The aim is to find the strain along [1-100] under uniaxial stress that gives ZnCdTeSe (P3m1) a band gap of 0.58 eV, to within 0.01 eV. Runs with PBE in VASP settle the question. Runs are available only at the following settings: -4.5, -3, -1.5 and 0 %.

A first run at 0 % yields 0.62 eV.

A first run at the edge of the range gave too high a value. There is nothing further out to try, so the search moves inward to -1.5 %, which yields 0.58 eV.

This is close enough to 0.58 eV, so no further runs are needed.